The task is to find the biaxial strain in the (0001) plane at which the mean nearest-neighbour distance of BN (P-6m2) reaches 1.460 Å, within 0.003 Å. LDA calculations in CP2K 2026.2 provide the answer. The available runs cover -1, 0, +1 and +2 % and no settings in between.

Starting at +2 %, the result is 1.466 Å. The current result is too high, and stretching a crystal usually moves its atoms apart. The search therefore tries +1 % next and obtains 1.452 Å. The available settings do not include one that hits the target. Settings +1 % and +2 % are adjacent and their results enclose 1.460 Å, but both miss the tolerance. Setting +2 % gives the closer value, 1.466 Å. A straight line through the two results crosses the target at about +1.6 %.